You want to know what biaxial strain in the (0001) plane brings the volume per atom of Pb2Bi2Se5 (P-3m1) to 28.84 Å³, give or take 0.05 Å³. I find out with rev-vdW-DF2 in Quantum ESPRESSO 7.5. The available runs cover -2, -1, 0, +1 and +2 %, with nothing in between.

The first run, at 0 %, gives 29.08 Å³. At this point the result is too high, and stretching a crystal usually gives it more volume. That points to −1 %, and the run there gives 28.82 Å³. That result is close enough to 28.84 Å³, and the search ends after two runs. Interpolating between the runs, exactly 28.84 Å³ would come at about −0.92 %.